At what biaxial strain in the (001) plane does the density of BaZrO3 (cubic perovskite) come to 6.53 g/cm³, within 0.03 g/cm³? The runs below, done with PET-MAD-S 1.6+D3(BJ) in UPET 0.3.1, answer this. I should say that runs are possible at -3, -1.5, 0, +1.5 and +3 % and at nothing in between.

The first setting tried was 0 %, and it gave 6.24 g/cm³.

Up to now the value is too low. It is known that stretching a crystal usually lowers its density. Following that, the search moves on to −3 %, where the result is 6.53 g/cm³.

That meets the target within the tolerance, so there was no need to go further. In all, the search used two runs.